**Finding the biaxial strain in the (0001) plane that brings ScInN2 (R-3m) to a chosen density**

This search asks which biaxial strain in the (0001) plane gives ScInN2 (R-3m) a density of 6.25 g/cm³, to within 0.02 g/cm³. Each step is a PBEsol calculation in VASP 6.6.1. Each candidate setting must come from this list: 0, +1.2, +2.4 and +3.6 %.

A first calculation at 0 % yields 6.56 g/cm³. So far the result is too high, and physics points the way: stretching a crystal usually lowers its density. The search therefore tries +2.4 % and obtains 6.34 g/cm³. A straight line through the last two runs reaches the target at about +3.4 %. The nearest available setting is +3.6 %, and it gives 6.24 g/cm³. The value falls inside the tolerance around the target, which ends the search after three runs.